A hunt through crystals that contain antimony for a given mean nearest-neighbour distance

The task: find, among 13 crystals that contain antimony, a crystal whose mean nearest-neighbour distance comes within 0.03 Å of 2.68 Å. SevenNet computes one candidate after the other with SevenNet-l3i5. We already know the mean atomic mass for all candidates. Here are the values.

| candidate | mean atomic mass (u) |
|---|---|
| ScPtSb (half-Heusler) | 120.6 |
| InSb (wurtzite) | 118.3 |
| AlIn2Sb3 (P-3m1) | 103.7 |
| Al2In3Sb3As2 (R3m) | 91.4 |
| Al2GaSb2As (Cm) | 73.7 |
| Ba2PrSbO6 (Fm-3m) | 63.3 |
| TaNb2SbO10 (P4mm) | 46.3 |
| YbNiSb (half-Heusler) | 117.8 |
| GaIn5Sb2As3P (Cm) | 95.3 |
| AlInSbN (P3m1) | 69.4 |
| CrSb2 (Pnn2) | 98.5 |
| Ag3Sb (Pmm2) | 111.3 |
| Cd2Sb2O7 (Fd-3m) | 52.8 |

Earlier data on crystals that contain antimony suggest that the mean atomic mass and the mean nearest-neighbour distance rise together: a higher mean atomic mass mostly comes with a larger mean nearest-neighbour distance. The choice of candidates follows this. We begin with GaIn5Sb2As3P, which gives 2.63 Å. Too low. We turn to CrSb2, whose mean atomic mass is higher at 98.5 u, and obtain 2.70 Å. This is the crystal the search is after, found after two runs.